We seek the pressure at which Al6Cu2Rh (C2/m) has a volume per atom of 15.31 Å³, to within 0.09 Å³, and we use PBE in VASP 6.6.1 to find it. The setting must come from the list 0, 5, 10 and 15 GPa, as these are the only values at which a run is possible.

We begin at 0 GPa and obtain 16.60 Å³. The value so far is too high. Since pressure lowers the volume per atom, the next run moves to 10 GPa, which gives 15.30 Å³.

Here the result reaches the target of 15.31 Å³ within the tolerance, and the search ends. The runs, interpolated, give 15.31 Å³ exactly at about 9.92 GPa.